# Search among crystals that contain oxygen for a given elastic constant C12

Which of 13 crystals that contain oxygen has an elastic constant C12 of 107.8 GPa, within 3.0 GPa? Candidates are calculated one after another with HSE06, run in the unnamed code. Values of formation energy from earlier calculations are given for each candidate in the table below.

```
candidate         structure  formation energy (eV/atom)
CuBiO2                 R-3m                       -0.79
Ca2ScBiO6               R-3                       -2.47
Rb2KTa3O9              P3m1                       -2.67
YAlCO                P6_3mc                       -1.78
SrPbO3     cubic perovskite                       -1.59
Sr6SiGeO2            P4/mmm                       -1.40
MgSc3O                Pm-3m                       -1.26
Ca2AlRuO6             Fm-3m                       -2.37
Ba2AgSbO6              I4/m                       -1.67
Y3InO                 Pm-3m                       -1.50
NbO2                 I4_1/a                       -2.65
ScSiO                  R-3m                       -2.18
Ca2Ti2O5             P4/mmm                       -2.97
```

Among crystals that contain oxygen, a higher formation energy has mostly gone with a lower elastic constant C12 in earlier results. The choice is guided by this.

The search starts with Ca2Ti2O5, for which an elastic constant C12 of 167.4 GPa is obtained. Too high. Next comes YAlCO, whose formation energy is higher (-1.78 eV/atom). Result: 81.1 GPa. A linear estimate from the last two results places the target near a formation energy of -2.15 eV/atom. The closest remaining candidate, ScSiO at -2.18 eV/atom, gives 85.4 GPa. The value lies below the target. A lower formation energy is therefore sought, and NbO2, at -2.65 eV/atom, gives 108.4 GPa. This crystal meets the target. The search was completed in four runs.